**Choosing the pressure that gives NaMgAs (P4/nmm) a wanted minimum direct gap**

At which pressure does the minimum direct gap of NaMgAs (P4/nmm) come to 1.106 eV, within 0.010 eV? This is answered with calculations in Quantum ESPRESSO, using WC. The structures used here were not relaxed with the same method. Their relaxation had been done with PBEsol. The available settings are limited to 0, 0.5, 1 and 2 GPa.

A first calculation at 0 GPa yields 1.005 eV.
The first run was made at a setting at one end of the range, and its value was too low, so only settings on one side remain. The next run therefore uses 1 GPa, which gives 1.106 eV.
The result lies within the tolerance. The search took two runs in total.